For ZrHfTi2O8 (P422), the strain along [110] under uniaxial stress is sought at which its minimum direct gap comes to 3.320 eV, within 0.009 eV, by means of r2SCAN calculations performed with VASP 6.6.1. Calculations are available only at -4.5, -3, -1.5 and 0 %, so the answer can be given only in terms of these settings.

A first calculation at -1.5 % gives a value of 3.383 eV. With the value too high and only one point available, it is unclear which way the setting should move, so a further run is made at -4.5 %, where the result is 3.266 eV.

Drawing a straight line through the two most recent runs places the target at roughly -3.1 %, so the next run is made at the nearest available setting, -3 %, and gives 3.321 eV. With this value inside the tolerance, the search is complete, having taken three runs in total.